This search looks for the pressure that gives SiGe2C (P-6m2) a density of 3.804 g/cm³, within 0.010 g/cm³. All runs use r2SCAN+D3(BJ) in VASP. The choice is limited to 0, 0.5, 1 and 1.5 GPa. Runs at other settings are not possible.

At 0 GPa, the first calculation gives 3.513 g/cm³.

The value so far is too low. It is known that pressure raises the density. So the next setting is 1 GPa. It gives 3.738 g/cm³.

Drawing a straight line through the two latest runs points to about 1.29 GPa. So the next run is at 1.5 GPa, which gives 3.808 g/cm³.

1.5 GPa gives 3.808 g/cm³, which meets the target. Three runs were needed.